The question is which strain along [111] under uniaxial stress brings the mean nearest-neighbour distance of HfN (rock salt) to 2.268 Å, within 0.001 Å. Calculations with r2SCAN in GPAW answer it. The set of possible settings is limited to -1.2, 0, +1.2 and +2.4 %.

The search starts at 0 %. The result is 2.265 Å. The value so far is too low. It is known that stretching a crystal usually moves its atoms apart. This points to +2.4 %. The run there gave 2.272 Å. A straight line through the last two runs reaches the target near +1.0 %. The nearest available setting is +1.2 %. It gives 2.268 Å. This is close enough to 2.268 Å. The search is complete.